### Finding the pressure at which Si2GeSnO8 (P3) reaches a target density

Which pressure gives Si2GeSnO8 (P3) a density of 3.148 g/cm³, within 0.020 g/cm³? Runs with r2SCAN in VASP 6.6.1 are carried out until this is settled. Calculations can be carried out only at the following settings: 0, 2, 4, 6 and 8 GPa.

The first run, at 8 GPa, gives 3.326 g/cm³. Because the current value is too high and pressure raises the density, the setting is moved accordingly. The run at 4 GPa gives 3.137 g/cm³. This result lies within the tolerance of the target, and the search ends here.